At which biaxial strain in the (001) plane does the density of KMgF3 (cubic perovskite) come to 3.037 g/cm³, within 0.005 g/cm³? Calculations with PBEsol in SIESTA 5.4.2 answer the question. The data set contains runs at 0, +0.8, +1.6 and +2.4 % only.

A first run at 0 % returns 3.146 g/cm³. Because the value is too high and stretching a crystal usually lowers its density, the search chooses +1.6 % next. That run returns 3.071 g/cm³. From a linear estimate through the last two points, the target lies near +2.33 %. We take +2.4 %, the nearest setting, and get 3.036 g/cm³. The target, 3.037 g/cm³, is reached within the tolerance, and the search stops.